Which thickness of a film with (10-10) faces gives Zr2AlN (P6_3/mmc) a surface energy of 1.946 J/m², to within 0.007 J/m²? This is determined by calculations with PET-OMat-S in UPET. Runs are possible at 5.6, 8.4, 11.2 and 14 Å only.

At 5.6 Å, the result is 1.805 J/m².

Because the first run sat at the edge of the range and its value was too low, the search can only move in one direction. 8.4 Å is next and yields 1.889 J/m².

The change was in the right direction but too small. A run further on, at 14 Å, yields 1.965 J/m².

Since the results at 8.4 Å and 14 Å bracket the target, a run at 11.2 Å, between them, comes next. It yields 1.948 J/m².

That meets the target of 1.946 J/m². Search complete.

The following table gives all runs in the order in which they were carried out.

```
thickness (Å)  surface energy (J/m²)
5.6                            1.805
8.4                            1.889
14                             1.965
11.2                           1.948
```